# Uniaxial stress of Y2SiGeO7 (Cm) as a function of strain along [001] under uniaxial stress

Aim: to find the strain along [001] under uniaxial stress at which the uniaxial stress of Y2SiGeO7 (Cm) reaches 1.68 GPa, within 0.20 GPa. Method: MACE-MPA-0 calculations in MACE. Only the settings -1.5, -0.75, +0.75 and +1.5 % are available for the calculations.

The first run is made at +0.75 % and gives 0.79 GPa. At this stage the result is too low, and more stretching needs more tensile stress. Setting +1.5 % is therefore run next. It gives 1.59 GPa. This is within the tolerance, and the search ends.